The biaxial strain in the (001) plane at which Si4Sn (Cm) reaches a target mean nearest-neighbour distance

This section records a search for the biaxial strain in the (001) plane that brings the mean nearest-neighbour distance of Si4Sn (Cm) to 2.4410 Å, with a tolerance of 0.0020 Å. All runs use GFN1-xTB in tblite. Calculations are available only at the following settings: -2.4, -1.2, 0, +1.2 and +2.4 %.

The first run, at −2.4 %, gives 2.4150 Å. The next run uses 0 % and gives 2.4334 Å. This choice follows from the value so far being too low, since stretching a crystal usually moves its atoms apart.

The last two runs, joined by a straight line, point to about +1.0 %. The nearest setting that can be used is +1.2 %, giving 2.4409 Å. That is close enough to 2.4410 Å, and no further runs are made. In total three runs were needed.